At what share of S replaced by Te does the mean nearest-neighbour distance of Cd2SeS (R3m) reach 2.576 Å, within 0.006 Å? Calculations with Stillinger-Weber in LAMMPS were used to find out. Bear in mind that we can only look at 0, 25, 50, 75 and 100 %, since those are the settings for which runs can be done here.

Starting from 50 %, the first result is 2.601 Å. The result lies above the target. To learn which way to move, a second run was made at 25 %, and it gives 2.577 Å. That is close enough to the target of 2.576 Å, and the search ends.